I wanted to find the biaxial strain in the (001) plane at which MgSc2S4 (spinel) has a density of 2.78 g/cm³ (tolerance 0.01 g/cm³), so I ran VASP 6.6.1 with PBEsol at several settings. Any run I do has to be at one of -3, -1.5, 0, +1.5 and +3 %, as no other settings are possible.

I started at 0 % and got 2.72 g/cm³. The last result was too low, and since stretching a crystal usually lowers its density, −3 % was the sensible next setting. That run gave 2.78 g/cm³. This is close enough to 2.78 g/cm³, and the search ended with that run.